### Finding a crystal with a chosen substitution energy among point defects in crystals that contain lithium

There are 10 point defects in crystals that contain lithium to choose from. We look for one with a substitution energy of 1.442 eV, within 0.100 eV. The substitution energy is calculated with r2SCAN in the unnamed plane-wave code, one candidate at a time.

Earlier calculations give the change in volume per atom of every candidate. These values are listed below.

```
candidate,crystal structure,defect,change in volume (%)
Li2MnCoP2,P-4m2,"Zn-doped, cell of 48 atoms",0.602
Li6BrClO2,P4/mmm,"Mg-doped, cell of 30 atoms",4.804
Sr3LiSbO6,R-3c,"Mn-doped, cell of 44 atoms",1.532
Li7Sn2,Cmmm,"In-doped, cell of 36 atoms",0.474
Cs2LiYCl6,Fm-3m,"Rb-doped, cell of 40 atoms",-0.507
LiAuS,Fddd,"Cd-doped, cell of 24 atoms",3.256
LiC,Immm,"Ca-doped, −1% biaxial strain in the (001) plane, cell of 64 atoms",1.875
Li7TaO6,R3,"Na-doped, cell of 28 atoms",3.536
LiZrAlPd,F-43m,"Y-doped, cell of 32 atoms",1.640
Li2NbBiO6,R3,"Pb-doped, cell of 70 atoms",2.471
```

The choice is guided by earlier results for point defects in crystals that contain lithium. In those, the change in volume per atom and the substitution energy mostly increase together. A larger change in volume per atom therefore points to a higher substitution energy.

First comes Ca-doped LiC. The calculated substitution energy is 1.040 eV. We are below the target. Next is Pb-doped Li2NbBiO6, with a larger change in volume per atom of 2.471 %. Its result is 1.381 eV. This crystal meets the tolerance. The search ends after two runs.